We searched for the pressure that gave Sr2TiRuO6 (P4/mmm) a volume per atom of 12.228 Å³, within 0.070 Å³. The calculations used MACE-MPA-0 in MACE 0.3.16. We could run the calculations at 0, 5, 10 and 20 GPa and at no other settings.

We started at 0 GPa. The result was 12.446 Å³. Pressure lowers the volume per atom. The value so far was too high, so this fixed the side to search. We ran 10 GPa and obtained 11.790 Å³. Fitting a straight line to the last two points gave about 3.3 GPa. At 5 GPa, the nearest available setting, the value was 12.094 Å³. No setting met the tolerance. The target of 12.228 Å³ lay between the results of two neighbouring settings, 0 GPa and 5 GPa. Of the two, 5 GPa came closer, with 12.094 Å³. Joining the two results by a straight line gave about 3.1 GPa for the target.